# Tuning the in-plane stress of Si7Sn (P-43m) by biaxial strain in the (001) plane

Target: an in-plane stress of -1.0 GPa within 0.2 GPa for Si7Sn (P-43m). Variable: biaxial strain in the (001) plane. Calculations: PBE, GPAW. Runs can be made only at -1, -0.5, +0.5 and +1 %.

Starting at +1 %: 1.4 GPa. The value is too high. Given that more stretching needs more tensile stress, the appropriate next setting is +0.5 %. The run with +0.5 % gives 0.7 GPa. Estimate (straight line, last two runs): -0.71 %. Available setting closest to it: -0.5 %, with -0.7 GPa. Continuing in the same direction, to -1 %: -1.5 GPa. Between -1 % and -0.5 % there is no further setting, and the target of -1.0 GPa lies between their results. Neither result is within the tolerance. The best available is -0.5 %, which gives -0.7 GPa. Interpolating linearly gives an estimate of about -0.69 % for the target.

Table of runs, in the order performed:

```
strain (%),in-plane stress (GPa)
1,1.4
0.5,0.7
-0.5,-0.7
-1,-1.5
```